The question is at which thickness of a film with (110) faces the minimum direct gap of InAs (zinc blende) reaches 0.64 eV, within 0.02 eV. Calculations with PBEsol in GPAW answer it. Runs are available only at the following settings: 6.5, 8.6, 10.8 and 12.9 Å.

A first calculation at 6.5 Å yields 0.86 eV.

The opening run used the extreme setting at one end. Its value lay above the target. The remaining candidates all lie on one side of it. Of these, 10.8 Å comes next. It yields 0.63 eV.

This lies within the tolerance, and the search ends.